We need the biaxial strain in the (0001) plane that brings the density of GaIn2As3 (P3m1) to 5.287 g/cm³, within 0.020 g/cm³. Runs are made with PBEsol in the unnamed plane-wave code. Results can be obtained only for 0, +1.5, +3 and +4.5 %.

The first run is at +4.5 %. It gives 5.167 g/cm³. The last result was too low. The next step follows because stretching a crystal usually lowers its density. It is +1.5 %, which gives 5.391 g/cm³.

The last two points, joined by a straight line, hit the target near +2.9 %. Next run: +3 %. Result: 5.278 g/cm³. The result is close enough to 5.287 g/cm³. The search ends here, after three runs.